### The volume per atom of LiBeAs (P4/nmm) as a function of biaxial strain in the (100) plane

The aim is the biaxial strain in the (100) plane that brings the volume per atom of LiBeAs (P4/nmm) to 15.331 Å³ within 0.080 Å³. The calculations use PET-OMat-S in UPET. Calculations are available only at -3, -1.5, 0, +1.5 and +3 %.

A first run at 0 % returns 14.470 Å³. It is known that stretching a crystal usually gives it more volume. As the result was too low, the search moved to +3 % and obtained 15.293 Å³. With this, the search for 15.331 Å³ is complete after two runs.